Which of 13 crystals that contain aluminium has a minimum direct gap of 3.151 eV, within 0.100 eV? The minimum direct gap is calculated with PBEsol in GPAW 26.7.0, one candidate at a time. Earlier calculations give the mean nearest-neighbour distance of each candidate:

```
candidate           mean nearest-neighbour distance (Å)
YScAl2N4 (P2/m)                                  2.1422
AlH2F (P4/mmm)                                   1.7311
RbAlPBr (Cc)                                     2.6496
NaAlTe2 (I4/mcm)                                 2.8327
Al3As2P (P3m1)                                   2.4145
AlCuTe2 (Pmn2_1)                                 2.5476
Al2S3 (R3)                                       2.2184
LaScAl2O6 (P4/mmm)                               1.9998
Sr2NbAlO6 (I4/m)                                 2.0751
HfAl2PbO6 (P4/mmm)                               1.9855
Mg2AlCuS4 (I-42m)                                2.3176
GaAl3N4 (P3m1)                                   1.9084
Al5BiP4 (I-4)                                    2.4065
```

The search is guided by a trend seen in earlier results for crystals that contain aluminium: where the mean nearest-neighbour distance is larger, the minimum direct gap is mostly smaller.

The first candidate is Al3As2P, with a minimum direct gap of 2.089 eV.

Since the value lies below the target, Sr2NbAlO6 is chosen next for its smaller mean nearest-neighbour distance of 2.0751 Å. It yields 3.095 eV.

Its result meets the target of 3.151 eV within the tolerance, and the search among the crystals ends.